I search 16 crystals that contain iodine for a mean nearest-neighbour distance of 1.9701 Å, within 0.0300 Å. Each candidate gets its own PBEsol calculation in GPAW. For each candidate, the mean atomic mass is already known. The table gives it.

| candidate | mean atomic mass (u) |
|---|---|
| Rb2CdI4 (I4/mmm) | 113 |
| Bi2Sb2P3I3 (Cm) | 114 |
| Rb2GeSnIBr5 (Pmmm) | 89 |
| CsCuICl (P4/mmm) | 90 |
| Rb2AuSbI6 (P4/mmm) | 125 |
| Na3Li3I2Cl4 (P2/m) | 40 |
| CsBaI2Cl (Pmmm) | 112 |
| NaIO3 (R3m) | 40 |
| AgI (wurtzite) | 117 |
| Cs2SnI6 (Fm-3m) | 127 |
| MgScSe2I (I-4m2) | 71 |
| CsICl2 (R-3m) | 83 |
| Rb3I2Br (P4/mmm) | 98 |
| CsBaI3 (Pnma) | 130 |
| Ge4As2IBr (Cm) | 81 |
| Ca3H2I4 (I4/mmm) | 70 |

For crystals that contain iodine, earlier results show the mean atomic mass and the mean nearest-neighbour distance mostly rising together. I use this to pick the next candidate. First comes CsICl2. Its mean nearest-neighbour distance is 2.8133 Å. That is too high, so I take a crystal with a lower mean atomic mass next: NaIO3, whose mean atomic mass is 40 u. It gives 1.9822 Å. NaIO3 comes out at 1.9822 Å, close enough to 1.9701 Å, after two runs.